The pressure required for a chosen mean nearest-neighbour distance in Ba2NbInO6 (P4/mmm)

Target: a mean nearest-neighbour distance of 2.197 Å for Ba2NbInO6 (P4/mmm), give or take 0.001 Å. The setting to find is the pressure. Calculations are done with MACE-MPA-0 in MACE. The available settings are 0, 1.5, 3 and 4.5 GPa. There are no runs at any other setting.

We start at 3 GPa. That gives 2.201 Å.

Current value: too high. The physics says that pressure usually brings the atoms closer together, so the next setting is 4.5 GPa, and it yields 2.195 Å. 3 GPa and 4.5 GPa are neighbouring settings, and the target of 2.197 Å lies between their results. Neither result is within the tolerance, so no setting qualifies. The closest is 4.5 GPa, at 2.195 Å. A straight line between the two results reaches 2.197 Å at about 4.0 GPa.